A crystal with a minimum direct gap of 0.98 eV, within 0.05 eV, was searched for among 9 crystals of space group P-4m2. To this end, the minimum direct gap was computed with GPAW, using MS2, for one candidate at a time. The structures used here were obtained from a preceding relaxation with PBE.

The candidates are listed below together with their known mean atomic mass.

```
candidate  mean atomic mass (u)
InAlSb2                    96.3
Ga2AsP                     61.3
Cd2SeS                     84.0
AlInAs2                    72.9
SiPbC2                     64.8
MgZnO2                     30.4
GeSiC2                     31.2
SiSnC2                     42.7
AlInP2                     50.9
```

Earlier results for crystals of space group P-4m2 show that those with a higher mean atomic mass mostly have a smaller minimum direct gap. This trend was used to guide the choice of candidates.

The first candidate was SiSnC2, for which a minimum direct gap of 2.18 eV was obtained.

As the value was too high, InAlSb2 was taken next because of its higher mean atomic mass of 96.3 u. A value of 0.76 eV was obtained.

A straight line through the last two results put the target at a mean atomic mass of about 88.0 u. Of the candidates left, Cd2SeS came nearest, at 84.0 u, and gave 1.03 eV.

With this value, the crystal sought was found, and no further candidates were examined.